The formation energy is calculated with PBEsol in VASP for one candidate at a time, until one of 13 crystals that contain nickel gives -0.4813 eV/atom within 0.0200 eV/atom.

For each candidate, the mean nearest-neighbour distance from previous calculations is shown in the table below.

```
candidate   structure  mean nearest-neighbour distance (Å)
Fe8Ni3Pt        P-3m1                                 2.49
Ni2PtIrSi4         Pm                                 2.32
NiRh3           P-6m2                                 2.57
Ni5Cu3Sn4        P3m1                                 2.55
NbNiRuSi2       I-4m2                                 2.40
Fe3NiB2          Fmm2                                 2.12
Fe2NiIr          P2/m                                 2.54
FeNiBP             Pm                                 2.05
Mn5Ni4Pt       P4/mmm                                 2.51
FeCoNi3Pt3      P-4m2                                 2.56
CoNiOsSi6        P3m1                                 2.32
MnAl2Ni3       I4/mmm                                 2.47
ZrNiSi2        Pmc2_1                                 2.44
```

The choice is guided by a trend seen in earlier results for crystals that contain nickel: the mean nearest-neighbour distance and the formation energy mostly rise together.

A formation energy of -0.5174 eV/atom is obtained for ZrNiSi2, the first candidate. This is too low, so a crystal with a larger mean nearest-neighbour distance is taken next: MnAl2Ni3, with 2.47 Å. It gives -0.4788 eV/atom. With two runs made in total, this crystal is identified as the one sought.